A search over biaxial strain in the (0001) plane for a target volume per atom of Zn2Cd4Se5S (P3m1)

We determine the biaxial strain in the (0001) plane for which the volume per atom of Zn2Cd4Se5S (P3m1) equals 25.463 Å³ within 0.030 Å³, and we do so by running Stillinger-Weber calculations in LAMMPS 22 Jul 2025. Only the settings -1.5, -1, -0.5 and 0 % are open to us for calculations.

The search starts at −1 %, where the result is 25.106 Å³. The current value is too low, and stretching a crystal usually gives it more volume. The next setting is therefore 0 %. It returns 25.447 Å³. The result falls within the tolerance, so no further run is needed.